A crystal with the wanted density among crystals of space group P6/mmm

I looked for a density of 2.99 g/cm³, within 0.70 g/cm³, among 15 crystals of space group P6/mmm. Each candidate was calculated in turn, using revPBE in VASP. The mean atomic mass is already known for every candidate. Here it is:

```
candidate	mean atomic mass (u)
Bi	209
Ir	192
Mo	96
Li	7
HfB2	67
Tl	204
Ni	59
Ge	73
Se	79
Pb	207
Re	186
ZrB2	38
Cs	133
Al	27
Zr	91
```

Earlier results help here. For crystals of space group P6/mmm, those with a higher mean atomic mass mostly show a higher density. So the mean atomic mass guides the search.

The first run was for Zr. It gave a density of 6.44 g/cm³.

Too high. Next was Ni, with a lower mean atomic mass of 59 u. The result was 8.57 g/cm³.

Ni went the wrong way, despite the rule of thumb. Mean atomic mass clearly isn't the whole story. The search continued. To bring the result down, a crystal with a lower mean atomic mass is needed, and Al, with a mean atomic mass of 27 u, gives 2.57 g/cm³.

That matches 2.99 g/cm³ within the tolerance. This is the one. It took three runs.